# Tuning the Young's modulus of LiI (rock salt) by changing the pressure

We searched for the pressure at which LiI (rock salt) had a Young's modulus of 35.2 GPa, allowing a deviation of 2.0 GPa. All runs used PET-OMAD-S in UPET. We could only run calculations at 0, 1.5, 3 and 6 GPa, so we limited the search to these settings.

We began with a run at 1.5 GPa, which gave 45.2 GPa.

The value was above the target, but a single run did not show the direction to move in. We tried 6 GPa next and got 67.1 GPa.

The last two runs defined a straight line, which met the target at about -0.6 GPa. We chose 0 GPa as the nearest setting, and it gave 36.5 GPa.

This met the target of 35.2 GPa within the tolerance, so we stopped.